The question here concerns SiGe5N8 (F-43m): for what strain along [111] under uniaxial stress is its density equal to 6.161 g/cm³, within 0.010 g/cm³? I address it with PBEsol, as implemented in Quantum ESPRESSO 7.5. The available data are limited to the settings 0, +1.5, +3 and +4.5 %.

The run at +4.5 %, with which I began, gives 5.962 g/cm³.

The value so far is too low. Since stretching a crystal usually lowers its density, I move to +1.5 %, which gives 6.101 g/cm³.

A linear estimate from the last two results places the target near +0.2 %. I therefore ran at 0 %, the closest setting available, which gives 6.168 g/cm³.

This lies within the tolerance of the target, so I end the search here, after three runs.